**Searching among films with (100) faces for a crystal with a chosen ionisation energy**

Target for this search: an ionisation energy of 6.337 eV, within 0.100 eV, among 16 films with (100) faces. Candidates are calculated in turn with HSE06@PBE in GPAW. The crystal structures used here had been relaxed beforehand with r2SCAN.

Each candidate's band gap, taken from earlier calculations, appears in the following table.

| candidate | crystal structure | film | band gap (eV) |
|---|---|---|---|
| BaZrS3(100) | Pnma | 14.2 Å | 2.4 |
| SiGe(100) | Ama2 | 9.8 Å, H-capped | 1.6 |
| NaNO2(100) | Imm2 | 3.5 Å | 4.8 |
| AlGa2Sb3(100) | I-4m2 | 4.4 Å | 1.6 |
| ZrSO(100) | P4/nmm | 9.0 Å | 2.7 |
| GaB2N3(100) | Imm2 | 6.8 Å | 3.4 |
| Si3Sn(100) | P2/m | 5.7 Å, H-capped | 2.0 |
| Ga2O3(100) | C2/m | 11.9 Å | 3.9 |
| MgZn4S5(100) | Imm2 | 7.6 Å | 3.8 |
| K5Br2Cl3(100) | C2/m | 19.9 Å | 5.1 |
| GaTlTe2(100) | I4/mcm | 12.5 Å | 1.1 |
| Cs2PdI6(100) | I4/mmm | 4.4 Å | 1.7 |
| Zn2CdSeS2(100) | I-4m2 | 5.9 Å | 2.8 |
| Cd3SeS2(100) | Imm2 | 8.4 Å | 2.4 |
| ZrO2(100) | P4_2/nmc | 10.8 Å | 5.4 |
| RbO(100) | Immm | 12.5 Å | 2.4 |

Earlier results for films with (100) faces show that those with a larger band gap mostly have a higher ionisation energy. This guides the choice among the candidates.

Starting with GaTlTe2(100), the calculation gives 5.692 eV. The value lies below the target. A candidate with a larger band gap is needed. Cs2PdI6(100), at 1.7 eV, gives 6.369 eV. Being within the tolerance, this crystal concludes the search.